## Search for a target effective electron mass among crystals of four elements

The aim is to find, among 10 crystals of four elements, one with an effective electron mass of 0.58 mₑ within 0.03 mₑ. Candidates are calculated one after the other with PBE in SIESTA. The table below lists the band gap of each candidate from earlier calculations.

<table>
<tr><th>candidate</th><th>band gap (eV)</th></tr>
<tr><td>LaLuMgO4 (I4mm)</td><td>2.968</td></tr>
<tr><td>BaSrCa2F8 (P2/m)</td><td>6.521</td></tr>
<tr><td>CdPbSeS (P6_3mc)</td><td>1.167</td></tr>
<tr><td>Mg2ZnCdO4 (Amm2)</td><td>1.516</td></tr>
<tr><td>La2ScAlO6 (Fm-3m)</td><td>3.177</td></tr>
<tr><td>Na2TaNbO6 (P4/m)</td><td>1.816</td></tr>
<tr><td>YScIn2N4 (Cm)</td><td>0.978</td></tr>
<tr><td>Li2ScSbS4 (C2/m)</td><td>1.224</td></tr>
<tr><td>Ca2ZrTiO6 (Fm-3m)</td><td>2.410</td></tr>
<tr><td>InTl2AgCl6 (P-3m1)</td><td>2.756</td></tr>
</table>

Earlier results for crystals of four elements show that those with a larger band gap mostly have a larger effective electron mass. This trend guides the choice of candidates.

Starting with InTl2AgCl6, the result is 1.04 mₑ. This lies above the target. With its smaller band gap of 0.978 eV, YScIn2N4 is calculated next and gives 0.13 mₑ. A straight line through the last two results puts the target at a band gap of about 1.857 eV. Of the remaining candidates, Na2TaNbO6 comes nearest (1.816 eV) and gives 0.42 mₑ. From a straight line through the two latest results, the target corresponds to a band gap of roughly 2.278 eV. Among the remaining crystals, Ca2ZrTiO6 (2.410 eV) is closest. Its result is 0.58 mₑ. The crystal matches the target value 0.58 mₑ within the tolerance, which ends the search.